Crystals that contain arsenic: search by volume per atom

This search goes through 10 crystals that contain arsenic until one reaches a volume per atom of 23.2 Å³ within 0.5 Å³. Calculations use PBEsol in Quantum ESPRESSO 7.5, one candidate at a time. The mean atomic mass is available for each candidate beforehand:

| candidate | structure | mean atomic mass (u) |
|---|---|---|
| Ga2In2AsP3 | Pmm2 | 67 |
| CaAuAs | P6_3/mmc | 104 |
| Al2GaAsP2 | Imm2 | 43 |
| AlGa2InAs4 | Amm2 | 73 |
| Ga2In3As2P3 | Imm2 | 73 |
| Na6SbAsO8 | P23 | 29 |
| AsTe | rock salt | 101 |
| GaIn5Sb3AsP2 | Pm | 95 |
| AgAsF4 | Pmn2_1 | 43 |
| AlBAsN | Pmm2 | 32 |

For crystals that contain arsenic, earlier results link a higher mean atomic mass to a larger volume per atom in most cases. This trend guides which candidate is tried next.

We start with AlGa2InAs4. Its volume per atom comes out as 24.1 Å³. The result is above the target. We move to a lower mean atomic mass and try Al2GaAsP2 (43 u), which gives 21.1 Å³. The last two results, on a straight line, reach the target at a mean atomic mass of about 64 u. We take Ga2In2AsP3 (67 u), the nearest remaining, and get 23.3 Å³. This crystal matches the target of 23.2 Å³, and the search ends after three runs.